## Finding the pressure at which Na2WO4 (spinel) reaches a target minimum direct gap

At what pressure is the minimum direct gap of Na2WO4 (spinel) equal to 7.756 eV, within 0.007 eV? We answer with GLLB-SC runs in GPAW 26.7.0. A separate method, PBE, was used to relax the structures first. The search is restricted to 0, 5, 10 and 20 GPa, since no other settings can be run.

Run 1, at 5 GPa, gives 7.672 eV. One run below the target fixes no direction, so a second is made at 10 GPa, giving 7.726 eV. Right direction, but not far enough. Going on to 20 GPa gives 7.753 eV. The result meets the target 7.756 eV within the tolerance, so no further run is needed.